Among 11 crystals of three elements, the one with a Young's modulus of 114.55 GPa, within 10.00 GPa, was sought. The Young's modulus was calculated for one candidate at a time at the PBE level with the unnamed code. For each candidate, the volume per atom obtained in earlier calculations is summarized in the table below.

\begin{tabular}{lrr}
\hline
candidate & structure & volume per atom (Å³) \\
\hline
Cs4PBr & R-3m & 54.333 \\
ZrGeO4 & P2/c & 12.686 \\
GaAlSb2 & R3m & 30.076 \\
HfMoN2 & P-3m1 & 11.031 \\
Al2CuAg & P2/m & 15.395 \\
NiCu6Pt & Fm-3m & 12.370 \\
Si2Ge3Sn & Cmc2\_1 & 24.191 \\
NbRuO4 & Cmmm & 11.459 \\
GeSn2C & P-4m2 & 22.587 \\
CrWO6 & P4/mmm & 13.050 \\
K3Na2Br5 & I4/mmm & 33.966 \\
\hline
\end{tabular}

The choice of the next candidate was based on earlier results for crystals of three elements, according to which a larger volume per atom is mostly accompanied by a lower Young's modulus.

The search was started with ZrGeO4, giving 124.75 GPa. Since the value exceeded the target, CrWO6, with a larger volume per atom of 13.050 Å³, was calculated next, yielding 285.16 GPa. Contrary to expectation, the value obtained for CrWO6 lies further from the target, showing that the volume per atom alone does not govern the outcome. The search was continued. As the value was too high, GaAlSb2 was taken next because of its larger volume per atom of 30.076 Å³. A value of 72.17 GPa was obtained. Fitting a straight line to the last two results pointed to a volume per atom of about 26.688 Å³. Next was Si2Ge3Sn, with 24.191 Å³, the nearest available. Result: 109.69 GPa. This crystal is therefore the one that was sought, and the search was ended.